Adjusting biaxial strain in the (0001) plane to reach a target density in Cu3TeSe2 (P3m1)

A series of PET-OMAD-S calculations in UPET was undertaken to establish the biaxial strain in the (0001) plane at which the density of Cu3TeSe2 (P3m1) lies within 0.010 g/cm³ of 6.294 g/cm³. Calculations can be carried out only at the following settings: -1, 0, +1 and +2 %.

The initial run was made at 0 % and produced 6.478 g/cm³.

It is established that stretching a crystal usually lowers its density. Given that the value so far is too high, the next setting to examine is +2 %, and its result is 6.301 g/cm³.

The search is therefore complete, having required two runs in total.